Screening crystals that contain cadmium for a target formation energy

The question here is which of 12 crystals that contain cadmium has a formation energy of −1.80 eV/atom, to within 0.06 eV/atom. I calculated the formation energy of the candidates one after another with WC, using SIESTA.

The following table gives the previously calculated mean nearest-neighbour distance for each candidate.

```
candidate,mean nearest-neighbour distance (Å)
Mg5Cd3Te8 (P222),2.79
CdHgO2 (R-3m),2.07
Mg2Zn5CdO8 (Pm),1.98
MgZn2CdO4 (I-42m),2.01
Al8Cd2NiPt (P2/m),2.48
Cd2Ag3BiO6 (C2/m),2.11
Zn3CdO4 (Cm),1.99
Mg2ZnCdO4 (R3m),2.16
MgCd2SeS2 (I-4m2),2.52
ZnCdTeSe (R3m),2.55
MgZn2Cd2S5 (R3m),2.40
MgCdSi2As4 (I-4),2.44
```

Earlier results for crystals that contain cadmium show that those with a larger mean nearest-neighbour distance mostly have a higher formation energy. I used this trend to guide the choice of candidates.

I started the search with MgCd2SeS2, whose formation energy came out as −0.89 eV/atom. This is too high, so I turned to a crystal with a smaller mean nearest-neighbour distance: Cd2Ag3BiO6, whose mean nearest-neighbour distance is 2.11 Å. It gave −0.67 eV/atom. For Cd2Ag3BiO6 the value moved away from the target rather than toward it. The mean nearest-neighbour distance therefore does not account for everything, but I kept using it as a guide. Since the result is above the target, the next candidate was Mg2Zn5CdO8, with a smaller mean nearest-neighbour distance of 1.98 Å. This gave −1.76 eV/atom. With this result inside the tolerance, I identified this crystal as the one sought.